The question addressed is which biaxial strain in the (100) plane gives Cd2HgF6 (Immm) an in-plane stress of 2.7 GPa to within 0.3 GPa. The answer comes from a series of LDA calculations in Quantum ESPRESSO 7.5. Runs are possible only at the following settings: -2, -1, +1 and +2 %.

The initial run is made at −1 % and returns −1.4 GPa. The latest result is too low. The next setting is taken from the side indicated by the fact that more stretching needs more tensile stress, so the search proceeds to +1 %, where the value is 1.3 GPa. A linear estimate based on the last two runs gives about +2.0 %, and the run at the nearest available setting, +2 %, results in 2.5 GPa. The result is within the tolerance, so the workflow accepts it and stops the search.